Our target is a strain normal to the plane of 0.370 % for HoB2 (P6/mmm), with a tolerance of 0.080 %. The quantity to vary is the biaxial strain in the (0001) plane. Calculations are done with PBE in VASP. The allowed settings are -2, -1, +1 and +2 %, and no others.

A first calculation at +1 % yields -0.404 %.

Physics helps here: a crystal that is stretched in a plane usually gets thinner across it. The current value is too low. So we move to -2 %. Its result is 0.859 %.

From the last two points, a straight line predicts the target at roughly -0.8 %. We choose -1 %, which is closest. The result is 0.422 %.

The result agrees with the target 0.370 % within the tolerance. We stop after three runs.